### Biaxial strain in the (001) plane as a handle on the band gap of MnZnCdS3 (Imm2)

Here's the question: at which biaxial strain in the (001) plane does the band gap of MnZnCdS3 (Imm2) reach 1.535 eV, to within 0.009 eV? We answer it with PBEsol calculations in SIESTA 5.4.2. Before guessing, remember that the setting can only be -1.5, -0.75, 0, +0.75 and +1.5 %, because those are the runs we are able to do.

First we try 0 %, which gives 1.584 eV. Too high, then. With a single point there's no telling which direction helps, so we try -1.5 % and get 1.671 eV. From a linear estimate based on the last two runs, the target should be near +0.84 %, so the next run is at +0.75 %, the nearest available, giving 1.541 eV. Close enough to 1.535 eV, and the search ends after three runs.